# The biaxial strain in its plane at which BN (single layer) reaches the wanted minimum direct gap

In this part we want to find the biaxial strain in its plane at which the minimum direct gap of BN (single layer) reaches 5.856 eV, within 0.010 eV. To answer this we ran calculations with HSE06 in VASP. Before these calculations, the crystal structures had been relaxed with PBE. Our choice was restricted to the settings we could actually run, which were 0, +1, +2 and +3 %.

At +2 %, the result is 5.936 eV.

This is higher than we want, and we need a second point to see which way to go. At +1 % we get 6.015 eV.

From a straight line through the last two runs we expect the target at about +3.0 %. The nearest setting is +3 %, giving 5.856 eV.

That is within the tolerance, so the search stops here.

All of the runs described so far are summarised in the table below, in the order in which they were made.

\begin{tabular}{lr}
\hline
strain (\%) & minimum direct gap (eV) \\
\hline
2 & 5.936 \\
1 & 6.015 \\
3 & 5.856 \\
\hline
\end{tabular}